The question is which pressure brings the lattice parameter a of Ga3InTeSe3 (P3m1) to 3.808 Å, within 0.007 Å. It is answered with LDA in GPAW 26.7.0. Values are available at 0, 1.5, 3 and 6 GPa. Other settings have no entries.

At 0 GPa, the first run gives 3.845 Å. The last value was too high. It is known that pressure usually shortens the lattice parameters. The next run therefore uses 1.5 GPa, and the result is 3.806 Å.

This is within the tolerance. The search ends here. The runs can be interpolated. This puts exactly 3.808 Å at about 1.42 GPa.